Adjustment of biaxial strain in the (10-10) plane to reach the required minimum optical phonon frequency of SrGaSiH (P3m1)

Calculations with HSE06 in VASP were run to find the biaxial strain in the (10-10) plane that brought the minimum optical phonon frequency of SrGaSiH (P3m1) to 120.66 cm⁻¹ within 0.90 cm⁻¹. No runs could be made outside the settings -2.4, -1.2, 0, +1.2 and +2.4 %.

The first run, at 0 %, gave 125.99 cm⁻¹. Too high. A further run at -1.2 % was made to establish the direction and returned 129.89 cm⁻¹.

The last two runs, joined by a straight line, indicated about +1.6 %. At +1.2 %, the closest available, the result was 120.74 cm⁻¹. This was within the tolerance, and the search ended after three runs.

The runs described above are listed below in the order in which they were carried out.

| strain (%) | min. optical phonon at Γ (cm⁻¹) |
|---|---|
| 0 | 125.99 |
| -1.2 | 129.89 |
| 1.2 | 120.74 |